### Ti2Al5Co (P4/mmm): adjusting pressure to reach a set orbital moment of the most magnetic element

Runs with PBEsol in GPAW search for the pressure that brings the orbital moment of the most magnetic element of Ti2Al5Co (P4/mmm) to 0.051 μB, within 0.001 μB. Runs are possible only at 0, 1.5, 3 and 4.5 GPa.

The first run, at 0 GPa, gives 0.054 μB. Already at an end of the range, the first run gave a value that is too high. That leaves settings on one side only. Next is 1.5 GPa, which gives 0.050 μB. Here the search ends, since the result is within the tolerance. Interpolation between the runs puts exactly 0.051 μB at roughly 1.13 GPa.